# Finding the share of Pt replaced by Ni at which TiPtGe (half-Heusler) reaches the wanted transverse speed of sound

Goal: the share of Pt replaced by Ni at which the transverse speed of sound of TiPtGe (half-Heusler) reaches 3.1 km/s, within 0.1 km/s. Calculations with HSE06 in the unnamed plane-wave code answer this. Calculations can be run at 0, 25, 50, 75 and 100 % and at no other settings.

The first result, at 75 %, is 3.4 km/s. Too high. One point gives no direction, so the second run is at 25 %, giving 2.9 km/s. The last two runs, joined by a straight line, point to about 45 %. The nearest setting available is 50 %, which gives 3.1 km/s. This is within tolerance of the target, so the search ends.